## Which pressure gives the target minimum direct gap for AlB2N3 (Cmcm)

The question was at which pressure the minimum direct gap of AlB2N3 (Cmcm) reached 4.215 eV, within 0.010 eV. I answered it with calculations using HSE06@PBE in GPAW. The geometries came from an earlier relaxation with rev-vdW-DF2. Runs were possible at 0, 2, 4 and 8 GPa and at no other settings.

Starting at 0 GPa, I got 4.114 eV.

The result from the first run, made at an end setting, was too low. Because no setting existed past that end, the search could only continue in one direction, and 2 GPa gave 4.221 eV. That matched the target of 4.215 eV within the tolerance, so I stopped.